Finding the pressure at which Si7C (P3m1) reaches a target lattice parameter a

Calculations with PET-OMat-S in UPET are used to find the pressure at which the lattice parameter a of Si7C (P3m1) equals 3.5906 Å to within 0.0040 Å. Only the settings 0, 1.5, 3 and 6 GPa were available for the runs.

With 0 GPa as the first setting, the result is 3.6688 Å. It is known that pressure usually shortens the lattice parameters. With the present value too high, the next run therefore uses 1.5 GPa, which yields 3.6474 Å. From a straight line through the last two points, about 5.5 GPa should reach the target. Running at the nearest setting, 6 GPa, gives 3.5881 Å. With this value inside the tolerance, the search is complete after three runs.